We search 9 crystals of space group Amm2 for a maximum zone-centre phonon frequency without LO shift of 486.02 cm⁻¹, within 20.00 cm⁻¹. Each candidate needs its own calculation. These use PET-OMat-S in UPET.

We start from known values. The table shows the mean nearest-neighbour distance of each candidate, taken from earlier calculations.

<table>
<tr><th>candidate</th><th>mean nearest-neighbour distance (Å)</th></tr>
<tr><td>VMoB2</td><td>2.051</td></tr>
<tr><td>Si7Pb</td><td>2.400</td></tr>
<tr><td>GdScSi2</td><td>2.674</td></tr>
<tr><td>Ca2CdPd</td><td>3.002</td></tr>
<tr><td>Fe2Co2NiPt</td><td>2.528</td></tr>
<tr><td>RbZr2FeO6</td><td>2.087</td></tr>
<tr><td>IrWO5</td><td>1.919</td></tr>
<tr><td>ZrHf2MoO8</td><td>2.092</td></tr>
<tr><td>Cd3CoS4</td><td>2.422</td></tr>
</table>

Among crystals of space group Amm2, a larger mean nearest-neighbour distance mostly goes with a lower maximum zone-centre phonon frequency without LO shift. This is known from earlier results. It guides the choice of candidates.

The first calculation is for ZrHf2MoO8. It gives 651.30 cm⁻¹.

The last result is too high. We therefore try Si7Pb, whose mean nearest-neighbour distance of 2.400 Å is larger. This gives 478.01 cm⁻¹.

This is the crystal we were looking for. The search stops here.